### Which of the crystals that contain barium has the wanted maximum zone-centre phonon frequency without LO shift

The task is to find, among 8 crystals that contain barium, a crystal with a maximum zone-centre phonon frequency without LO shift of 683.5 cm⁻¹, within 10.0 cm⁻¹. We calculate the maximum zone-centre phonon frequency without LO shift for one candidate after another, with SevenNet-l3i5 in SevenNet 0.13.0.

The following table gives the bulk modulus for each candidate, as obtained in earlier calculations.

```
candidate    structure  bulk modulus (GPa)
Ba2TiPbO6        Fm-3m               137.3
BaSr2Hf3O9       P-3m1               161.5
BaHfAl2O6       P4/mmm               186.3
Ba2TaSnO6       P4/mmm               102.3
BaSrZnP2        Cmc2_1                44.9
BaTaNO2           P4mm               124.5
Ba4Co2P3Cl3       C2/m                31.8
BaNaZrTaO6       F-43m               165.8
```

Earlier results for crystals that contain barium show that those with a higher bulk modulus mostly have a higher maximum zone-centre phonon frequency without LO shift. We use this to guide the choice of candidates.

The calculation for BaHfAl2O6 comes first and gives 954.0 cm⁻¹. This is too high, so we turn to a crystal with a lower bulk modulus: BaTaNO2, whose bulk modulus is 124.5 GPa. It gives 663.9 cm⁻¹. The last two results give a linear estimate. The target should lie at a bulk modulus of about 128.7 GPa. Among those left, Ba2TiPbO6 is closest at 137.3 GPa. It yields 686.8 cm⁻¹. With this, the target of 683.5 cm⁻¹ is met, and the search among the crystals ends.